# Matching a wanted bulk modulus within crystals that contain arsenic

We search 12 crystals that contain arsenic for a bulk modulus of 62.4 GPa, allowing 1.0 GPa. The bulk modulus of each candidate is computed separately with PET-OMat-S+D3(BJ) in UPET. Earlier calculations already provide the volume per atom for every candidate, listed here.

```
candidate             volume per atom (Å³)
In2AgAsTe2 (I-4m2)                  31.735
Al5As2P3 (R3m)                      21.224
Al6GaSbAs6 (R3m)                    23.631
Co2SbAsS2 (P2_1)                    15.021
AlGaInSbAs2 (Pm)                    26.669
Al7InSb4As2P2 (Cm)                  25.666
Al3SbAsP (Cm)                       23.759
In4Sb2AsP (P-42m)                   30.942
Ga4In4Sb4As3P (P3m1)                28.305
In4SbAs2P (Amm2)                    29.369
AlGaIn4As3P3 (Cm)                   25.083
Ga2AsP (Cm)                         21.501
```

In earlier results for crystals that contain arsenic, the volume per atom and the bulk modulus mostly moved in opposite directions, with a larger volume per atom matching a lower bulk modulus. This informs which candidate comes next.

First, Al5As2P3: the result is 82.0 GPa. Too high. The next choice is AlGaIn4As3P3, whose volume per atom of 25.083 Å³ is larger, and its result is 63.0 GPa. This is within the tolerance, so this crystal is the one sought.